The question is which of 10 crystals of two elements has a density of states near the Fermi level of 1.02 states/eV per atom, to within 0.02 states/eV per atom. The density of states near the Fermi level is calculated for one candidate at a time with Quantum ESPRESSO at the TPSS level. The crystal structures had previously been relaxed with r2SCAN.

The table below gives the mean atomic mass of each candidate, which is known in advance.

| candidate | structure | mean atomic mass (u) |
|---|---|---|
| MoP | NiAs type | 63.5 |
| VS | WC type | 41.5 |
| CaSi2 | I4_1/amd | 32.1 |
| VB2 | P6/mmm | 24.2 |
| Cr3Pt | P6_3/mmc | 87.8 |
| NbB2 | P6/mmm | 38.2 |
| SiC | NiAs type | 20.0 |
| WSi2 | P6/mmm | 80.0 |
| TiH | P4_2/mmc | 24.4 |
| NaS | CsCl type | 27.5 |

The choice is guided by earlier results for crystals of two elements, in which the density of states near the Fermi level is mostly higher where the mean atomic mass is higher.

Starting with WSi2, one obtains a density of states near the Fermi level of 0.43 states/eV per atom. The value lies below the target, and Cr3Pt, whose mean atomic mass of 87.8 u is higher, is tried next. The result is 1.03 states/eV per atom. This is the crystal that was looked for, and no further candidates need be examined.